Selecting from crystals of space group R3m by mean nearest-neighbour distance

Which of 11 crystals of space group R3m has a mean nearest-neighbour distance of 2.487 Å, within 0.020 Å? We calculate the mean nearest-neighbour distance one candidate at a time with r2SCAN+SOC in the unnamed code.

For every candidate, the mean atomic mass is already known and listed here.

<table>
<tr><th>candidate</th><th>mean atomic mass (u)</th></tr>
<tr><td>AgCSN</td><td>41.49</td></tr>
<tr><td>ZnAlSbSe</td><td>73.27</td></tr>
<tr><td>Ga3InBBi5</td><td>137.97</td></tr>
<tr><td>Al4SbAsP2</td><td>45.82</td></tr>
<tr><td>BaNiIr2</td><td>145.12</td></tr>
<tr><td>Zn2TeSe</td><td>84.33</td></tr>
<tr><td>Ga3InBAs5</td><td>70.94</td></tr>
<tr><td>ZnInAsTe</td><td>95.68</td></tr>
<tr><td>In2PN</td><td>68.66</td></tr>
<tr><td>Al5Ga2Sb2As5</td><td>63.75</td></tr>
<tr><td>TaNbCN</td><td>74.97</td></tr>
</table>

Earlier results for crystals of space group R3m show that those with a higher mean atomic mass mostly have a larger mean nearest-neighbour distance. We use this to guide the choice.

Our first calculation is for Al4SbAsP2, and it gives a mean nearest-neighbour distance of 2.423 Å.

Too low. We move to Al5Ga2Sb2As5, whose mean atomic mass is higher at 63.75 u, and get 2.489 Å.

That matches the target of 2.487 Å, so this is the crystal we were looking for, found after two runs.